### Setting the mean nearest-neighbour distance of SiGe (wurtzite) by adjusting the biaxial strain in the (0001) plane

The task is to find the biaxial strain in the (0001) plane at which SiGe (wurtzite) has a mean nearest-neighbour distance of 2.4231 Å, to within 0.0020 Å. The mean nearest-neighbour distance is calculated with r2SCAN in GPAW. Keep in mind that the crystal can be computed at 0, +1.5, +3 and +4.5 % only.

The search begins with a run at 0 %, which gives 2.4020 Å.

The value so far is too low. Since stretching a crystal usually moves its atoms apart, the next setting to try is +1.5 %, which gives 2.4242 Å.

No more runs are needed, since this result is within the tolerance of the target.

An interpolation between the runs places exactly 2.4231 Å at about +1.43 %.